This section determines the biaxial strain in the (0001) plane at which GeS (R3m) attains a volume per atom of 18.496 Å³, with a tolerance of 0.030 Å³. All runs use PBEsol in GPAW. Runs are possible at -4.5, -3, -1.5 and 0 % and at no other setting.

We begin at 0 %. The result is 19.167 Å³. The current value is too high. Since stretching a crystal usually gives it more volume, the setting should move accordingly. The next run uses −1.5 %. Its value is 18.905 Å³. A straight line through the last two runs reaches the target at about −3.8 %. The nearest available setting is −4.5 %, and it gives 18.486 Å³. This meets the target of 18.496 Å³ within the tolerance. The search stops after three runs.